Calculations with PET-OMat-S in UPET are made, one candidate after another, to find which of 11 cadmium-doped crystals that contain tin reaches a change in volume per atom of -0.769 % within 0.100 %.

The table below gives, for each candidate, the distance to the site's neighbours obtained in earlier calculations.

```
candidate    crystal structure                      defect  mean distance to neighbours (Å)
Cu8Ag3AuSn4                 Cm  Cd-doped, cell of 32 atoms                             2.90
Cu3AuSn4                  C2/m  Cd-doped, cell of 32 atoms                             2.90
MgZnGeSnO6                  R3  Cd-doped, cell of 40 atoms                             2.18
Cu2AgSn                  P-6m2  Cd-doped, cell of 32 atoms                             2.72
ZnSnO3                     R-3  Cd-doped, cell of 40 atoms                             2.32
MgSnO3                     R-3  Cd-doped, cell of 40 atoms                             2.31
In2SnTe                  I-42d  Cd-doped, cell of 32 atoms                             2.87
CaLiSn                   P-6m2  Cd-doped, cell of 36 atoms                             2.91
SnP                  rock salt  Cd-doped, cell of 32 atoms                             2.82
Au5Sn                      R32  Cd-doped, cell of 24 atoms                             2.97
ZnSnAs2                  I-42d  Cd-doped, cell of 32 atoms                             2.65
```

Within cadmium-doped crystals that contain tin, earlier calculations show that a smaller change in volume per atom mostly accompanies a larger distance to the site's neighbours. Candidates are chosen with this in mind.

Starting with Cd-doped Cu3AuSn4, one obtains a change in volume per atom of 0.794 %.

Being too high, this result points to a crystal with a larger distance to the site's neighbours. The choice falls on Cd-doped Au5Sn (2.97 Å), which yields -0.765 %.

This value agrees with the target of -0.769 % within the tolerance, so this crystal is the one sought.